Using PBEsol in VASP 6.6.1, we look for the biaxial strain in the (100) plane that brings the minimum direct gap of Si2GeN4 (P2_1/m) to 3.92 eV, within 0.03 eV. What we have to work with is a fixed set of settings, namely -2.4, -1.2, 0, +1.2 and +2.4 %.

Our opening run at 0 % yields 3.78 eV. We're too low, and we need a second point to see the trend, so we run at +2.4 %. The result is 3.39 eV. From the last two runs, a straight line suggests about −0.9 %. So −1.2 % is next, being the nearest we have, and it comes out at 3.92 eV. This lands close enough to 3.92 eV, so we are done after three runs.

Here are all of those runs again, listed in the order we did them.

| strain (%) | minimum direct gap (eV) |
|---|---|
| 0 | 3.78 |
| 2.4 | 3.39 |
| −1.2 | 3.92 |